Among 10 crystals of two elements, one with an elastic constant C12 of 252.24 GPa, within 7.00 GPa, is sought. Calculations use PET-OMat-S in UPET 0.3.1, one candidate per run.

Earlier calculations provide the following volumes per atom for the candidates.

```
candidate           volume per atom (Å³)
ZnSe (wurtzite)                   23.648
PbSb (rock salt)                  32.287
Ni3Ag (Fm-3m)                     12.510
ZnO (zinc blende)                 12.396
PdPt3 (Cu3Au type)                15.491
CoNi3 (P4/mmm)                    10.916
LuSe (rock salt)                  22.385
TlPb (R-3m)                       31.554
ZnCo (P6/mmm)                     14.525
ThBi (CsCl type)                  30.676
```

In earlier results for crystals of two elements, the volume per atom and the elastic constant C12 mostly move in opposite directions. A candidate with a larger volume per atom is therefore expected to have a lower elastic constant C12. The search starts with LuSe: elastic constant C12 is 32.19 GPa. To raise the value, CoNi3 (volume per atom 10.916 Å³, so smaller) is tried: 250.03 GPa. That meets the target within the tolerance. This crystal is the one sought, and the search ends here.